At which strain along [001] under uniaxial stress does the volume per atom of NbI2O (C2) reach 26.637 Å³, within 0.020 Å³? Calculations with PBE+D3(BJ) in the unnamed code answer this. Values are available at -3, -2, -1 and 0 %. Other settings have no entries.

Run 1 is at −3 %. The result is 26.305 Å³.

The value so far is too low. Since stretching a crystal usually gives it more volume, the next run uses −2 %. It gives 26.435 Å³.

By a straight line through the last two points, the target lies at about −0.4 %. Nearest setting: 0 %. Result: 26.685 Å³.

The target lies between the results at −2 % and 0 %. So the next run is at −1 %, between them. It gives 26.563 Å³.

There is no setting within the tolerance. The target, 26.637 Å³, lies between the results for −1 % and 0 %. No other setting falls between these two. Of the two, 0 % is closer, with 26.685 Å³. A linear estimate for the target is about −0.4 %.